Determination of the share of Mn replaced by Re at which Mn3CdGe2 (P6/mmm) attains a given Young's modulus

At what share of Mn replaced by Re does the Young's modulus of Mn3CdGe2 (P6/mmm) come to 214.9 GPa? A result within 5.0 GPa is accepted, and each run is made with r2SCAN in the unnamed code. It is assumed that runs are possible at 0, 33.3, 50, 83.3 and 100 % and at no other settings.

A starting value of 167.6 GPa is obtained at 50 %. A value below the target is obtained, and a second point is needed to see the trend. At 33.3 %, the result is 144.2 GPa. The linear estimate from the last two runs is about 84 %. Since 83.3 % is the nearest available setting, it is chosen, and it gives 214.4 GPa. Since this lies within the tolerance, no further run is needed.